At which shear strain between [0001] and [11-20] does the mean nearest-neighbour distance of Ga3B2P4N (R3m) come to 1.976 Å, within 0.001 Å? Runs with LDA in CP2K 2026.2 were made to find out. Only the settings 0, +2.25, +4.5 and +6.75 % were available for the runs.

A first run at 0 % gave 1.987 Å.

With the first run already at the end of the available settings and its result too high, only one side was left to search. The run at +2.25 % followed and gave 1.983 Å.

A straight line through the last two runs reached the target at about +6.2 %. The nearest setting available, +6.75 %, gave 1.976 Å.

The result fell within the tolerance, and no further runs were needed.